Finding the right pressure for the bulk modulus of AlRu (CsCl type)

We looked for the pressure that brings the bulk modulus of AlRu (CsCl type) to 234 GPa, with a tolerance of 3 GPa, using PBEsol in VASP. Only the settings 0, 3, 6 and 12 GPa were possible for the runs.

The first run, at 6 GPa, gives 247 GPa. This is higher than we want, and we need a second point to see which way to go. At 12 GPa we get 272 GPa. A straight line through the last two runs reaches the target at about 2.9 GPa. The nearest setting we can use is 3 GPa, and it gives 234 GPa. This is close enough to 234 GPa, and we are done after three runs.